Using MACE-MPA-0 in MACE 0.3.16, we calculate the mean nearest-neighbour distance of ZrTaCN (P3m1) at several settings of the thickness of a film with (11-20) faces, looking for the one that gives 2.11 Å within 0.01 Å. Runs are available at 4.7, 6.3, 7.9 and 9.4 Å and at no other settings.

Our starting point is 9.4 Å, which gives 2.17 Å. The value from the first run, made at the end of the range, is too high. The remaining settings all lie on one side, so 7.9 Å comes next. It yields 2.16 Å.

The last step went the right way but not far enough, so we go further, to 6.3 Å. This gives 2.13 Å. We are closer but not there yet. A run further on, at 4.7 Å, gives 2.11 Å. This result is close enough to the target, so the search stops after four runs.